Finding a crystal with a wanted in-plane Young's modulus among single layers

Which of 10 single layers has an in-plane Young's modulus of 37.2 N/m, within 3.0 N/m? The in-plane Young's modulus is calculated with PW91 in SIESTA, one candidate at a time. Earlier calculations supply the mean nearest-neighbour distance for all candidates, which are listed here.

```
candidate  mean nearest-neighbour distance (Å)
GeTe                                    2.7726
CaO                                     2.3512
PbBr2                                   3.0914
PbCl2                                   2.9558
ScTeI                                   2.9232
HfSeS                                   2.6035
PbI2                                    3.2864
MoSeS                                   2.4873
GeSe                                    2.5846
YTeI                                    3.0606
```

Earlier results for single layers link mean nearest-neighbour distance and in-plane Young's modulus: where the mean nearest-neighbour distance is larger, the in-plane Young's modulus is mostly lower. This rule guides the search. First up is YTeI, with a result of 30.3 N/m. Since the value is too low, PbCl2 follows, with its smaller mean nearest-neighbour distance of 2.9558 Å. The result is 15.9 N/m. The result for PbCl2 moved away from the target, against the rule of thumb, so mean nearest-neighbour distance is not all that counts. The search goes on. Since the value is too low, GeTe follows, with its smaller mean nearest-neighbour distance of 2.7726 Å. The result is 40.9 N/m. Too high, so the search moves to a larger mean nearest-neighbour distance. ScTeI, at 2.9232 Å, gives 36.5 N/m. It is therefore the crystal that was sought, and no further candidates need checking.